## Tuning the maximum zone-centre phonon frequency without LO shift of SnO2 (rutile) by biaxial strain in the (001) plane

The aim here is to find the biaxial strain in the (001) plane at which the maximum zone-centre phonon frequency without LO shift of SnO2 (rutile) reaches 722.17 cm⁻¹, within 3.00 cm⁻¹. The calculations use MACE-MPA-0 in MACE 0.3.16. Calculations were possible only at -1.6, -0.8, 0, +0.8 and +1.6 %.

We start at 0 %, which gives 706.27 cm⁻¹. That is too low, and one run does not tell us which way to go, so a second run follows at -1.6 %. It gives 734.90 cm⁻¹.

A straight line through the last two runs reaches the target at about -0.89 %. The nearest available setting is -0.8 %, which gives 720.13 cm⁻¹. Since the result now agrees with the target within the tolerance, no further runs are needed.